This record follows a search for the share of Ga replaced by Al that brings the density of Ga6As3P2N (Cm) to 5.17 g/cm³, within 0.09 g/cm³. All runs used LDA in the unnamed code. Calculations are available only at the following settings: 0, 16.7, 66.7, 83.3 and 100 %.

A first calculation at 66.7 % yields 3.96 g/cm³. That is too low, and one run alone does not show which way to go, so a second run is made at 0 %. It gives 5.22 g/cm³. With this result the target of 5.17 g/cm³ is met, and the search ends. An interpolation between the runs suggests that exactly 5.17 g/cm³ corresponds to about 2.6 %.